## Picking a crystal from point defects in crystals that contain germanium by its change in volume per atom

Among 15 point defects in crystals that contain germanium, I wanted one with a change in volume per atom of −1.2 %, to within 0.2 %. The change in volume per atom was calculated with MS2 in GPAW for one candidate at a time. The distance to the site's neighbours of each candidate is already known from earlier calculations, and I list it in the table below.

| candidate | crystal structure | defect | mean distance to neighbours (Å) |
|---|---|---|---|
| CoGe | P2_13 | 25% Cu | 2.6408 |
| Si3Ge4Sn | Amm2 | 25% Sb, +2.4% biaxial strain in the (001) plane | 2.6655 |
| Si2GeC | P3m1 | 25% Ga | 2.3986 |
| SiGeO4 | Cmmm | 25% Ga, −2.25% biaxial strain in the (001) plane | 1.9246 |
| PtGeO3 | Cc | 25% Ga | 2.0189 |
| GeSn | zinc blende | 25% In | 2.6220 |
| BaHfGe2Cl | Cc | 25% Sn | 2.8332 |
| Si4Ge7Sn | P3m1 | 25% P | 2.4817 |
| TiGe2 | Fddd | 25% Ta | 2.7755 |
| SiGe7 | P3m1 | 14.3% Ga | 2.4702 |
| SiGe5 | P6_3mc | P-doped, cell of 36 atoms | 2.4250 |
| NiPdSiGe | Pmm2 | 25% Sn | 2.6879 |
| Si2GeC3 | P3m1 | Ga-doped, cell of 24 atoms | 2.0587 |
| Si2GeSn | Pmm2 | 25% B, +1.5% biaxial strain in the (001) plane | 2.1562 |
| SiGe3 | P3m1 | 16.7% As | 2.4552 |

Earlier results for point defects in crystals that contain germanium show that those with a larger distance to the site's neighbours mostly have a larger change in volume per atom. I used this to guide the choice. For BaHfGe2Cl with 25% Sn, the first one I calculated, the change in volume per atom is 4.0 %. That is too high, so next is a crystal with a smaller distance to the site's neighbours: Si2GeSn with 25% B, with 2.1562 Å. It gives −5.5 %. A straight line through the last two results puts the target at a distance to the site's neighbours of about 2.4626 Å. The nearest candidate left is SiGe3 with 16.7% As (2.4552 Å), and it gives 1.3 %. Linear estimate: distance to the site's neighbours of about 2.3453 Å. Nearest candidate left: Si2GeC with 25% Ga (2.3986 Å), result 0.0 %. After four runs, the search ends without a match. Going by the results so far and the rule I used to pick candidates, the crystal I am after should have a distance to the site's neighbours between 2.1562 Å and 2.3986 Å, but none of the untried candidates falls in that range. The closest I got was Si2GeC with 25% Ga, at 0.0 %.